Finding the thickness of a film with (110) faces that gives HgSe (zinc blende) the wanted electron affinity

The question addressed here is at which thickness of a film with (110) faces the electron affinity of HgSe (zinc blende) reaches 4.96 eV, within 0.03 eV, and calculations with GPAW at the PBE level are used to answer it. Because runs can be performed only at 6.7, 11.1, 15.5 and 20 Å, the discussion that follows is confined to these settings.

The search begins at 20 Å, where the result is 5.24 eV. A value that is too high at the very end of the range leaves only the settings on one side to be tried, and the search accordingly moved to 11.1 Å, where the result was 4.97 eV. This lies within the tolerance, and the search ended there.